## Screening of crystals that contain copper for a specified minimum direct gap

We require a crystal, from 8 crystals that contain copper, whose minimum direct gap is 1.467 eV (tolerance 0.040 eV). Each candidate is calculated in turn with VASP at the TM level.

The formation energy of each candidate is known from earlier calculations and is listed below.

| candidate | formation energy (eV/atom) |
|---|---|
| Zn2GaCuS4 (I-42m) | -0.667 |
| Ga2CuPS2 (I-4m2) | -0.483 |
| MgCuP (P4/nmm) | -0.437 |
| NbCuN2 (R-3m) | -0.416 |
| Zn2InCuS4 (I-42m) | -0.616 |
| Ga3CuAs2Se2 (P-4m2) | -0.341 |
| TaCu3Se4 (P-43m) | -0.202 |
| SrCu2O2 (I4_1/amd) | -1.372 |

The selection draws on earlier results for crystals that contain copper, in which a higher formation energy has mostly been accompanied by a smaller minimum direct gap.

1. First candidate: Zn2InCuS4, giving a minimum direct gap of 0.954 eV.
2. This is below the target, so a crystal with a lower formation energy was chosen next: Zn2GaCuS4, whose formation energy is -0.667 eV/atom. It gives 1.479 eV.

That identifies the crystal sought. The search is complete after two runs.